We search for the pressure that brings the lattice parameter a of PbS (rock salt) to 5.781 Å within 0.010 Å, using PBEsol in VASP 6.6.1. The setup permits calculations at 0, 2, 4 and 8 GPa and at no other settings.

At 2 GPa, the first run yields 5.841 Å. The current result is too high, and pressure usually shortens the lattice parameters. The search therefore tries 8 GPa next and obtains 5.696 Å.

The straight line through the two latest runs hits the target at about 4.5 GPa. We take 4 GPa, the nearest setting, and obtain 5.787 Å. That meets the target of 5.781 Å within the tolerance, and the search stops.